# Search over biaxial strain in the (100) plane for a target mean nearest-neighbour distance of CaCuO2 (P4/mmm)

This search looks for the biaxial strain in the (100) plane at which CaCuO2 (P4/mmm) reaches a mean nearest-neighbour distance of 2.05 Å, within 0.01 Å. I ran the calculations with PBE in SIESTA. Only the settings -4.5, -3, -1.5 and 0 % are open to me for calculations.

The first run, at 0 %, gave 2.09 Å. At this point the result is too high. I know that stretching a crystal usually moves its atoms apart, so the next setting to try is -1.5 %. It gave 2.07 Å. The linear estimate from the two latest runs is -3.0 %. Taking the nearest setting, -3 %, I obtained 2.05 Å. The result lies within the tolerance of the target, so no further runs are needed.

The following table gives each run I performed, in the order in which it was done.

| strain (%) | mean nearest-neighbour distance (Å) |
|---|---|
| 0 | 2.09 |
| -1.5 | 2.07 |
| -3 | 2.05 |